Calculations with PBEsol in VASP are used to find the biaxial strain in the (001) plane at which the maximum zone-centre phonon frequency without LO shift of LaPd3 (Cu3Au type) equals 171 cm⁻¹ within 1 cm⁻¹. Runs are restricted to -3, -2, -1 and 0 %, and the search is confined to these settings.

At 0 %, the first calculation gives 160 cm⁻¹. The first run used the setting at one end of the range, and its result was too low. Only settings on one side remain, so the next run used -2 %, which gave 171 cm⁻¹. This is within the tolerance. The search is complete after two runs.